Sought: a crystal among 10 crystals that contain indium with a minimum direct gap of 2.6 eV, to within 0.1 eV. Calculations use r2SCAN in GPAW, one candidate after another.

The table lists the formation energy for each candidate, taken from earlier calculations.

```
candidate	structure	formation energy (eV/atom)
AlIn2Sb2P	I-4m2	-0.2752
AlIn2Sb2As	I-4m2	-0.2958
Al3InN4	Pm-3m	-0.7797
Lu3InO6	Pm	-3.2429
InTlSe2	R3m	-0.6442
Al4InSb4P	I-4	-0.3371
YScIn2N4	I-4m2	-0.9561
In2TeS2	I4_1md	-0.6635
AlIn7N8	P-42m	-0.2506
InBAsP	R3m	0.2005
```

The choice rests on earlier results for crystals that contain indium, in which a higher formation energy mostly comes with a smaller minimum direct gap.

The search starts with InBAsP, which gives 0.3 eV. Too low, so the search moves to a lower formation energy. YScIn2N4, at -0.9561 eV/atom, gives 1.7 eV. Since the value is too low, Lu3InO6 follows, with its lower formation energy of -3.2429 eV/atom. The result is 2.6 eV. Its result matches the target of 2.6 eV within the tolerance, and the search stops after three runs.